At which biaxial strain in the (0001) plane does the mean nearest-neighbour distance of CdI2 (P-3m1) come to 3.002 Å, within 0.003 Å? Calculations with PBE+D3(BJ) in VASP answer the question. For this question, the data set offers runs at -3, -1.5, 0, +1.5 and +3 % and nowhere else.

The search begins at +3 %, which gives 3.029 Å. The value so far is too high. Since stretching a crystal usually moves its atoms apart, the search moves to +1.5 %, which gives 3.015 Å. A straight line through the two latest runs hits the target at roughly +0.1 %. At 0 %, the nearest available setting, the result is 3.001 Å. The target, 3.002 Å, is reached within the tolerance, and the search stops.